For TiSi (Pnma), the goal is a volume per atom of 15.05 Å³, with a tolerance of 0.04 Å³. The setting to vary is the biaxial strain in the (001) plane, and each run is an r2SCAN calculation in VASP. The available runs cover 0, +1.2, +2.4 and +3.6 % and nothing in between.

The first run, at +3.6 %, gives 15.56 Å³. So far the result is too high, and stretching a crystal usually gives it more volume. That points the search toward +1.2 %, where the value becomes 15.03 Å³. The value meets the target of 15.05 Å³ within the tolerance. The search is complete after two runs. Between the runs, interpolation puts the exact value of 15.05 Å³ at about +1.29 %.